**Which of the crystals that contain titanium has the wanted refractive index?**

I searched 8 crystals that contain titanium for one with a refractive index of 2.57, allowing 0.05 either way. The refractive index of each candidate came from a separate PBEsol calculation in VASP 6.6.1. We already have the band gap of each candidate from previous calculations. They are:

\begin{tabular}{lr}
\hline
candidate & band gap (eV) \\
\hline
TiRhAs (half-Heusler) & 0.81 \\
TiSi3C4 (P-43m) & 1.82 \\
ZrTiSnPbO6 (Imm2) & 1.57 \\
MgTiO3 (C2/m) & 2.78 \\
TiSi2O6 (C2) & 4.27 \\
Cs2TiAg2S4 (P4\_2/mcm) & 1.45 \\
ZrTiO4 (I-4m2) & 2.23 \\
HfTiN2F2 (P-4m2) & 2.25 \\
\hline
\end{tabular}

The choice is guided by earlier results for crystals that contain titanium: in those, a larger band gap mostly came with a lower refractive index.

I started with MgTiO3, which gives 2.13. The value is too low. Going to a smaller band gap leads to ZrTiO4 at 2.23 eV, which gives 2.37. The last two results, joined by a straight line, reach the target at a band gap near 1.77 eV. TiSi3C4 is the nearest remaining candidate, at 1.82 eV, and comes out at 3.26. So the search ends here with no hit. It is worth seeing how that conclusion is reached. The results and the guiding rule together say the wanted crystal should have a band gap between 1.82 eV and 2.23 eV, and when I checked the candidates we had not run yet, none of them fell between those values. The closest result was ZrTiO4's, at 2.37.